Among 12 films that contain carbon, a crystal with an electron affinity of 3.87 eV, within 0.10 eV, was sought by calculating the electron affinity of one candidate after another with PBEsol in VASP 6.6.1. The table below lists the candidates together with their band gap, taken from earlier calculations.

```
candidate,crystal structure,film,band gap (eV)
CsCNO(100),Pnma,11.7 Å,4.39
Sc2CS(11-20),P3m1,5.6 Å,1.06
VGaC2(11-20),R3m,6.6 Å,0.47
ZnSiCS(11-20),R3m,6.6 Å,1.12
CaCd2C3N6(010),C2/m,10.7 Å,2.59
Y2SeC(11-20),R-3m,7.4 Å,0.73
Y2H2C(11-20),P-3m1,3.6 Å,0.83
Mg3NiC4(010),Immm,8.6 Å,0.27
Si3GeSn2C4(11-20),R3m,3.4 Å,0.77
BPC2(110),P222_1,5.7 Å,0.20
TiSiC2(11-20),R3m,7.9 Å,0.67
Si2GeC(11-20),R3m,3.4 Å,0.66
```

Earlier results for films that contain carbon show that those with a larger band gap mostly have a smaller electron affinity, and this trend guided the choice.

The initial candidate, Sc2CS(11-20), has a calculated electron affinity of 2.49 eV. The result lies below the target, and the search moves to a smaller band gap. For BPC2(110) (0.20 eV) the calculation yields 4.59 eV. According to a linear estimate, the target corresponds to a band gap of about 0.49 eV. The candidate closest to this among those left is VGaC2(11-20) (0.47 eV), with a result of 3.91 eV. This crystal is therefore the one that was sought, and the search ended there.